Minimum direct gap among crystals that contain lead

This search looks for a crystal among 14 crystals that contain lead whose minimum direct gap comes to 2.4 eV, to within 0.1 eV. Each is calculated in turn with r2SCAN in GPAW.

For each candidate, formation energy is already known from earlier calculations:

```
candidate   structure  formation energy (eV/atom)
HgPb5S6         P-6m2                       -0.49
Cd5PbSe3S3       P3m1                       -0.72
V2Pb3O8            C2                       -2.05
Cd5PbSe4S2         Cm                       -0.70
CdPbTe2          P3m1                       -0.40
CsPbBrCl2      P4/mmm                       -1.71
NbAlPb2O6        Amm2                       -2.34
SnPb5TeSe5       P3m1                       -0.59
LaTaPb2O6        C2/m                       -2.51
Pb3TeSeS         P3m1                       -0.60
CsPbIBr2       P4/mmm                       -1.50
LaNbPb2O6        Pmm2                       -2.39
Pb2SeS           R-3m                       -0.68
CaPbPBr          Pmm2                       -0.96
```

The choice follows a trend seen before in crystals that contain lead. A higher formation energy there mostly means a smaller minimum direct gap. Starting point Pb2SeS, result 0.6 eV. The result is below target, so LaTaPb2O6, with a lower formation energy of -2.51 eV/atom, is next. It gives 2.4 eV. Match found after two runs: this is the crystal that was sought.